## Tuning the mean nearest-neighbour distance of ZrNb3Al2C2 (P3m1) by pressure

At which pressure does the mean nearest-neighbour distance of ZrNb3Al2C2 (P3m1) reach 2.3332 Å, within 0.0010 Å? We answer this with PBEsol calculations in GPAW. Only the settings 0, 1.5, 3 and 6 GPa are available for runs.

The first run, at 0 GPa, gives 2.3556 Å. The value so far is too high. Since pressure usually brings the atoms closer together, the next run uses 3 GPa. It gives 2.3443 Å. Fitting a straight line to the last two results puts the target near 5.9 GPa. The run at 6 GPa, the nearest setting, gives 2.3338 Å. This falls within the tolerance. The search is complete after three runs.